### Finding the biaxial strain in the (001) plane that gives In6AsP5 (C222) a target minimum direct gap

At which biaxial strain in the (001) plane does the minimum direct gap of In6AsP5 (C222) reach 0.592 eV, within 0.020 eV? Calculations with r2SCAN in VASP answer this. Only the settings -2.4, -1.2, 0, +1.2 and +2.4 % are available for the runs, so the answer has to be one of these.

At −1.2 %, the first calculation gives 0.887 eV.

Since the result is too high and one point alone does not give a direction, a second run follows at +1.2 %. The result is 0.727 eV.

A straight line through the last two runs reaches the target at about +3.2 %. The nearest available setting is +2.4 %, which gives 0.589 eV.

No more runs are needed, since this result is within the tolerance of the target.

The runs described so far are summarised in the following table, in the order they were made.

```
strain (%)  minimum direct gap (eV)
−1.2                          0.887
1.2                           0.727
2.4                           0.589
```